Which of 10 crystals that contain zinc has a band gap of 2.5 eV, within 0.1 eV? To answer this, the band gap is calculated with mBJ in VASP 6.6.1 for one candidate after another. The calculations were performed on crystal structures previously relaxed with r2SCAN. For each candidate, the mean atomic mass is already known and is given in the following table.

```
candidate,mean atomic mass (u)
ZnCO3 (R-3c),25.08
ZnCd5S6 (C2/m),68.32
ZnO (wurtzite),40.69
ZnAl4CdSe8 (C2),65.53
ZnTlF3 (cubic perovskite),65.35
ZnAg2GeTe2Se2 (P1),95.86
Mg3ZnSi2Ge2N8 (P1),28.24
Mg2Zn3Cd3O8 (Pm),44.37
Zn2SiGeP4 (Pc),44.42
Zn5SeS4 (I-4m2),53.41
```

Among crystals that contain zinc, a higher mean atomic mass has mostly gone together with a smaller band gap in earlier results, and the search uses this to choose the next candidate.

We start with ZnAg2GeTe2Se2, which gives 1.0 eV. That is too low. A candidate with a lower mean atomic mass is needed, so ZnCd5S6 (68.32 u) comes next and gives 1.8 eV. A linear estimate from the last two results places the target near a mean atomic mass of 44.22 u. The closest remaining candidate is Mg2Zn3Cd3O8 (44.37 u), which gives 2.2 eV. A straight line through the last two results puts the target at a mean atomic mass of about 26.41 u. Of the candidates left, ZnCO3 comes nearest, at 25.08 u, and it gives 6.1 eV. This is too high, so the next candidate has a higher mean atomic mass: ZnO, whose mean atomic mass is 40.69 u. It gives 2.6 eV. With this result, the search for a crystal near 2.5 eV is complete.